The volume per atom of 12 crystals of space group C2/m that contain oxygen is calculated one candidate after another with PBE in VASP, until one is within 0.300 Å³ of 14.131 Å³. Known values of mean atomic mass for each candidate are given in the table.

```json
[
  {"candidate": "Zn2Hg2PbO5", "mean atomic mass (u)": 82},
  {"candidate": "SiGePb2O8", "mean atomic mass (u)": 54},
  {"candidate": "LaGdCu2O4", "mean atomic mass (u)": 61},
  {"candidate": "Mg4HfSiO8", "mean atomic mass (u)": 31},
  {"candidate": "MnZnO2", "mean atomic mass (u)": 38},
  {"candidate": "SnPbO3", "mean atomic mass (u)": 75},
  {"candidate": "Sc2Ge2O7", "mean atomic mass (u)": 32},
  {"candidate": "Nb2NiSnO8", "mean atomic mass (u)": 41},
  {"candidate": "Ta2O5", "mean atomic mass (u)": 63},
  {"candidate": "NaLaSn2O6", "mean atomic mass (u)": 50},
  {"candidate": "Ga4GeO8", "mean atomic mass (u)": 37},
  {"candidate": "Al2Ga2GeO8", "mean atomic mass (u)": 30}
]
```

Earlier results for crystals of space group C2/m that contain oxygen show that those with a higher mean atomic mass mostly have a larger volume per atom. This was used to guide the choice. Starting with Ta2O5, the calculated volume per atom is 18.511 Å³. Since the value is too high, the next candidate should have a lower mean atomic mass. Ga4GeO8 (37 u) is chosen and gives 11.358 Å³. From the last two results, a linear estimate gives roughly 47 u for the mean atomic mass. The candidate left that comes nearest is NaLaSn2O6 (50 u). It gives 18.159 Å³. A straight line through the last two results puts the target at a mean atomic mass of about 42 u. Of the candidates left, Nb2NiSnO8 comes nearest, with 41 u, and it gives 14.037 Å³. This crystal is therefore the one that was looked for.